Calculations with PBEsol in GPAW locate the shear strain between [010] and [100] that brings the mean nearest-neighbour distance of CoGe (C2/m) to 2.346 Å, within 0.001 Å. The computed data cover only the settings 0, +1.5, +3 and +4.5 %.

At 0 % the result is 2.371 Å.

The next run uses +1.5 % and gives 2.363 Å. It lies on the only remaining side, because the first run, at an extreme setting, was too high.

A straight line through the last two runs reaches the target at about +4.7 %, and the nearest available setting, +4.5 %, gives 2.346 Å.

This meets the target within the tolerance and concludes the search.